### Strain along [010] under uniaxial stress needed for a given volume per atom in MgZnO2 (Cm)

Which strain along [010] under uniaxial stress gives MgZnO2 (Cm) a volume per atom of 11.893 Å³, to within 0.008 Å³? r2SCAN runs in VASP settle this. Runs are possible only at the following settings: -2.4, -1.2, 0, +1.2 and +2.4 %.

The search starts at 0 %, which gives 11.822 Å³.

+2.4 % is chosen next, because the value is too low and stretching a crystal usually gives it more volume. It gives 11.890 Å³. The target 11.893 Å³ is met within the tolerance, and the search ends.